Sought: the biaxial strain in the (001) plane at which CdS (zinc blende) has a volume per atom of 24.417 Å³, within 0.060 Å³. Calculations with Stillinger-Weber in LAMMPS. Calculations can be run at -3.6, -2.4, -1.2 and 0 % and at no other settings.

Run 1 at 0 %: 24.833 Å³. It is known that stretching a crystal usually gives it more volume. With the value too high, this favours −2.4 %, which gives 24.046 Å³. A straight line through the last two results points to about −1.3 %. The nearest setting, −1.2 %, gives 24.442 Å³. The search is complete after three runs, as this result lies within tolerance.